Calculations with CHGNet 0.3.0 in the chgnet package were used to find the biaxial strain in the (010) plane at which LaCuTeS (P2_1/c) attains a density of 6.24 g/cm³, within 0.01 g/cm³. Results can be obtained at -1.5, -0.75, 0, +0.75 and +1.5 %, and at no other settings.

At 0 %, the first calculation yielded 6.28 g/cm³. The result up to this point was too high. This, together with the fact that stretching a crystal usually lowers its density, led to +1.5 % being calculated next, and 6.21 g/cm³ was obtained.

According to a straight line through the two latest results, the target lies at about +0.86 %. At +0.75 %, the nearest possible setting, 6.24 g/cm³ was obtained. This lies within the tolerance, and the search was ended after three runs.

The runs described above are listed in the following table in the order in which they were performed.

```
strain (%)	density (g/cm³)
0	6.28
1.5	6.21
0.75	6.24
```